In this exercise, we look for the pressure at which Cs2AgBiBr6 (Fm-3m) has a volume per atom of 32.464 Å³, to within 0.200 Å³. The calculations use r2SCAN in VASP 6.6.1. The available runs cover 0, 1, 2 and 4 GPa, and no other settings.

We start at 0 GPa and get 36.452 Å³. We move to 1 GPa, since the value so far is too high and pressure lowers the volume per atom. This run gives 35.167 Å³. A straight line through the last two runs reaches the target at about 3.1 GPa. The nearest available setting is 4 GPa, which gives 32.464 Å³. This is within the tolerance, so the search ends here.